Adjusting pressure to reach a chosen volume per atom in Ge3SnS4 (Pmmm)

The question was at which pressure the volume per atom of Ge3SnS4 (Pmmm) came to 20.68 Å³, within 0.02 Å³. This was answered by r2SCAN calculations in VASP. We could run the calculations at 0, 0.5, 1 and 1.5 GPa, and at no other settings.

A first calculation at 1.5 GPa gave 20.40 Å³.

Result too low. Because pressure lowers the volume per atom, the search moved to 0.5 GPa, which returned 20.69 Å³.

The result lay within the tolerance, so the search stopped there.